# Mean nearest-neighbour distance of HfSnSe2S2 (P3m1) as a function of pressure

At what pressure does the mean nearest-neighbour distance of HfSnSe2S2 (P3m1) equal 2.601 Å to within 0.001 Å? This is determined by PBE+D3(BJ) calculations in VASP. Only the settings 0, 1, 2 and 4 GPa can be computed.

A first calculation at 0 GPa returns 2.607 Å.
It is known that pressure usually brings the atoms closer together. With the present value too high, the next run uses 2 GPa and gives 2.593 Å.
A straight line through the last two runs reaches the target at about 0.9 GPa. The nearest available setting is 1 GPa, which gives 2.600 Å.
The result, 2.600 Å at 1 GPa, lies within the tolerance. The search ends after three runs.